**Determination of the biaxial strain in the (010) plane at which Ta2VW3C6 (Cm) attains a specified volume per atom**

The biaxial strain in the (010) plane at which the volume per atom of Ta2VW3C6 (Cm) reaches 10.263 Å³, within 0.020 Å³, is sought. It is determined by calculations with PBEsol in GPAW. Runs are limited to the following settings: -3, -2, -1 and 0 %.

At 0 %, a value of 10.441 Å³ is obtained. The current value being too high, the next setting is taken on the side indicated by the fact that stretching a crystal usually gives it more volume. At -1 %, 10.272 Å³ is found. The run at -1 % gives 10.272 Å³, which satisfies the target. In all, two runs were required.